The aim is to find the share of Th replaced by Sc at which the density of ThAs (rock salt) equals 8.62 g/cm³, within a tolerance of 0.20 g/cm³. The calculations use PBEsol in the unnamed code. The set of settings at which calculations were possible is limited to 0, 25, 50, 75 and 100 %.

The search begins at 75 %, where the value obtained is 6.24 g/cm³. The value lies below the target. To establish the direction in which to proceed, a second run is made at 100 %, with the result 5.03 g/cm³. A straight line through the preceding two runs meets the target at approximately 26 %. Since 25 % is the nearest setting available, the calculation is made there, giving 8.55 g/cm³. Since this agrees with the target of 8.62 g/cm³ to within the tolerance, the search concludes after three runs.